Our goal is a density of 5.902 g/cm³ for Sb (R-3m), within 0.040 g/cm³, and the setting we can change is the share of Sb replaced by As. We find it by running PBE calculations in VASP 6.6.1. To answer this, we work with a short list of settings: 0, 37.5, 62.5, 75 and 100 %. No other settings can be used for the runs.

Our first calculation is at 0 %, and the result is 6.329 g/cm³. With 62.5 %, the next run gives 5.906 g/cm³. We chose this setting because the first run, made at one end of the range, gave a value that was too high, which leaves only the settings on one side. This is within the tolerance, so we stop. In total the search needed two runs.